**Selection of a crystal with a chosen longitudinal speed of sound from crystals that contain tin**

This search runs through 16 crystals that contain tin to find a longitudinal speed of sound of 7.325 km/s, allowing 0.090 km/s. Calculations with rigid-ion Morse in LAMMPS are done for one crystal at a time. The volume per atom of each candidate is known from earlier calculations and is listed below.

| candidate | volume per atom (Å³) |
|---|---|
| SiGeSn2O8 (P2_1) | 10.351 |
| SrCaSn2O6 (Fm-3m) | 13.208 |
| SiSn3O8 (P2) | 10.936 |
| Ba2TiSnO6 (P4/mmm) | 13.415 |
| ZrSn3O8 (R-3) | 11.233 |
| BaCaSn2O6 (Amm2) | 13.502 |
| Si2GeSnO8 (C2/m) | 9.444 |
| BaCaSn2O6 (P4/mmm) | 13.484 |
| Ba2ZrSnO6 (Fm-3m) | 14.395 |
| Ba3Sn2O7 (I4/mmm) | 15.412 |
| SnO2 (rutile) | 11.967 |
| SnSiO4 (F-43m) | 22.533 |
| SiGe2SnO8 (Imm2) | 9.744 |
| MgZn3Sn2O8 (R-3m) | 11.328 |
| Sr2ZrSnO6 (Fm-3m) | 13.914 |
| Ba3Ti2SnO9 (P4/mmm) | 13.239 |

Earlier results for crystals that contain tin show that those with a larger volume per atom mostly have a lower longitudinal speed of sound. This guides the choice.

For the first candidate, Ba3Sn2O7, the calculated longitudinal speed of sound is 5.346 km/s. To raise the value, a candidate with a smaller volume per atom is taken: Si2GeSnO8, at 9.444 Å³. The result is 9.128 km/s. The last two results, taken on a straight line, point to a volume per atom near 12.289 Å³. The next candidate is therefore SnO2, at 11.967 Å³, which gives 7.277 km/s. The search is complete. This crystal is the one that was looked for.